Which of 9 germanium-doped crystals that contain sulfur has a substitution energy of 4.7 eV, within 0.1 eV? We calculate the substitution energy for one candidate at a time, with r2SCAN+D3(BJ) in the unnamed code.

Here is the distance to the site's neighbours of each candidate, as known from earlier calculations.

<table>
<tr><th>candidate</th><th>crystal structure</th><th>defect</th><th>mean distance to neighbours (Å)</th></tr>
<tr><td>GaS</td><td>R-3m</td><td>Ge-doped, cell of 28 atoms</td><td>2.4672</td></tr>
<tr><td>CdCu2SiS4</td><td>Pmn2_1</td><td>Ge-doped, cell of 32 atoms</td><td>2.2312</td></tr>
<tr><td>Sb2S3</td><td>Pnma</td><td>Ge-doped, cell of 40 atoms</td><td>2.2982</td></tr>
<tr><td>SnS2</td><td>CdI2 type</td><td>Ge-doped, cell of 27 atoms</td><td>2.4458</td></tr>
<tr><td>AlGa7Se5S3</td><td>P3m1</td><td>Ge-doped, cell of 48 atoms</td><td>2.4694</td></tr>
<tr><td>HfS3</td><td>P2_1/m</td><td>Ge-doped, cell of 32 atoms</td><td>2.7993</td></tr>
<tr><td>ZnS</td><td>P6_3mc</td><td>Ge-doped, cell of 48 atoms</td><td>2.4322</td></tr>
<tr><td>GaIn3Se3S</td><td>P3m1</td><td>Ge-doped, cell of 32 atoms</td><td>2.6103</td></tr>
<tr><td>WS2</td><td>P6_3/mmc</td><td>Ge-doped, cell of 24 atoms</td><td>2.6069</td></tr>
</table>

For germanium-doped crystals that contain sulfur, earlier results link the two properties: when the distance to the site's neighbours is larger, the substitution energy is mostly higher. We choose candidates with this in mind.

Ge-doped Sb2S3 goes first. It gives 0.8 eV.

Below the target. Next comes Ge-doped HfS3, with a larger distance to the site's neighbours of 2.7993 Å. It gives 4.7 eV.

That matches the target of 4.7 eV, and we stop here after two runs.